### Searching crystals that contain tellurium for a chosen maximum zone-centre phonon frequency without LO shift

This search goes through 13 crystals that contain tellurium to find one with a maximum zone-centre phonon frequency without LO shift of 420.83 cm⁻¹, within 10.00 cm⁻¹. Candidates are calculated one by one with PET-OMat-S+D3(BJ), using UPET.

From earlier calculations, the mean nearest-neighbour distance of every candidate is already known:

| candidate | structure | mean nearest-neighbour distance (Å) |
|---|---|---|
| Ga2In2TeSe3 | P3m1 | 2.61 |
| Sb6Te8S | C2/m | 2.99 |
| HgPbTe2 | P-4m2 | 2.93 |
| Al2TeSe | Cm | 2.52 |
| MgMnTe2 | Pmn2_1 | 2.72 |
| Bi2TeSe | P3m1 | 3.02 |
| ScSbTe2S | R3m | 2.80 |
| WMoTe2Se2 | Pmn2_1 | 2.61 |
| WMoTe2S2 | P3m1 | 2.52 |
| WMoTe2Se2 | Pm | 2.59 |
| CdCu2GeTe4 | I-42m | 2.60 |
| InSbTe2S | R3m | 2.85 |
| Mg4Te3Se | P-43m | 2.66 |

To decide which candidate to try, we use what is known about crystals that contain tellurium. Earlier results show that those with a larger mean nearest-neighbour distance mostly have a lower maximum zone-centre phonon frequency without LO shift.

We start with Mg4Te3Se, which gives 293.86 cm⁻¹. The value is short of the target, so a crystal with a smaller mean nearest-neighbour distance comes next. For WMoTe2S2, with 2.52 Å, the result is 426.11 cm⁻¹. The result lies within the tolerance around the target, which makes this crystal the answer to the search.